Which of 11 crystals of space group I-43m that contain cobalt has a maximum atomic spin moment of 1.06 μB, within 0.07 μB? We calculate the maximum atomic spin moment candidate by candidate with PBE in VASP.

The table below lists the volume per atom of each candidate from earlier calculations.

```
candidate    volume per atom (Å³)
Ba3Co4Sn4                    24.0
Sr3Co4Si4                    18.0
Mn24AlCo4                    11.0
Al5Co12Re12                  13.5
Zn8Co2Pd3                    14.0
Sr3Ga4Co4                    19.7
Zn3Co8Au2                    12.8
Na3Co4Ge4                    17.1
Al8Fe3Co2                    13.1
Zn8Co5                       12.8
MgAl12Co16                   12.4
```

Among crystals of space group I-43m that contain cobalt, a larger volume per atom has mostly gone together with a smaller maximum atomic spin moment in earlier results, and the search makes use of this.

For Zn8Co2Pd3, the first candidate, we obtain a maximum atomic spin moment of 0.63 μB.

The result lies below the target. We move to a smaller volume per atom and choose Mn24AlCo4 (11.0 Å³), which yields 1.03 μB.

The value meets the target of 1.06 μB within the tolerance, so this crystal is the one we want.